# The volume per atom of ZrSe2 (R-3m) as a function of biaxial strain in the (0001) plane

For ZrSe2 (R-3m), we seek the biaxial strain in the (0001) plane at which the volume per atom equals 25.4 Å³ within 0.1 Å³, using rev-vdW-DF2 calculations in VASP. For reference, the available settings are -1.5, -0.75, 0, +0.75 and +1.5 %, and no others.

We begin at 0 %, which gives 26.0 Å³. It is known that stretching a crystal usually gives it more volume. With the current value too high, the next setting to try is −0.75 %, which yields 25.7 Å³. A straight line through the last two runs reaches the target at about −1.50 %. The nearest available setting is −1.5 %, which gives 25.4 Å³. The search is complete: −1.5 % gives 25.4 Å³, within the tolerance.